Maximum zone-centre phonon frequency without LO shift of Ga2Cu2Se3S (C2) as a function of pressure

To locate the pressure that brings the maximum zone-centre phonon frequency without LO shift of Ga2Cu2Se3S (C2) to 342 cm⁻¹ (tolerance 1 cm⁻¹), we carried out a series of HSE06 calculations with the unnamed code. Calculations are available only at the following settings: 0, 1, 2, 3 and 4 GPa.

We began at 0 GPa, which yields 335 cm⁻¹.

A value below the target at the limiting setting restricted the search to the settings on the opposite side. Accordingly, 1 GPa was chosen for the second run, and it gave 342 cm⁻¹. With the target of 342 cm⁻¹ reproduced within the tolerance, the search is complete.